Finding the biaxial strain in the (100) plane that gives ZrHfN (Cmmm) a chosen density

At which biaxial strain in the (100) plane does the density of ZrHfN (Cmmm) reach 10.201 g/cm³, to within 0.020 g/cm³? We answer this with MACE-MPA-0 calculations in MACE. Only the settings -2.4, -1.6, -0.8 and 0 % are available for runs.

The first run, at -1.6 %, gives 10.084 g/cm³.

The value so far is too low. Since stretching a crystal usually lowers its density, the next run uses -2.4 %, which gives 10.188 g/cm³.

This is within the tolerance, so the search ends here.